The aim is to find the biaxial strain in the (111) plane at which MgO (rock salt) has a volume per atom of 9.400 Å³, within 0.020 Å³. The volume per atom is calculated with rigid-ion Morse in LAMMPS. Calculations are available only at -1, 0, +1 and +2 %.

The search begins at +1 %, with a result of 9.659 Å³. Given that stretching a crystal usually gives it more volume and that the present value is too high, the next run uses 0 %. Its result is 9.530 Å³.

A linear estimate from the last two runs places the target near −1.0 %. The closest setting that can be run is −1 %, and it gives 9.399 Å³. With this result inside the tolerance, the search is complete after three runs.

The following table collects every run described above, ordered as they were carried out.

```
strain (%)  volume per atom (Å³)
1                          9.659
0                          9.530
−1                         9.399
```